# In search of the right pressure: the lattice parameter b of ZrTiSiGe (Pm)

Calculations with LDA, performed in Quantum ESPRESSO, are used to locate the pressure at which ZrTiSiGe (Pm) has a lattice parameter b of 3.69 Å, within 0.01 Å. Calculations are available only at the following settings: 0, 3, 6, 9 and 12 GPa.

A first calculation at 0 GPa yields 3.71 Å. It is well established that pressure usually shortens the lattice parameters. As the current result was too high, the setting 6 GPa was the sensible next choice, and it returned 3.66 Å. A linear estimate from the two most recent results points to roughly 2.4 GPa. The closest setting that can be used is 3 GPa, and it yields 3.69 Å. The result falls within the tolerance, which concludes the search.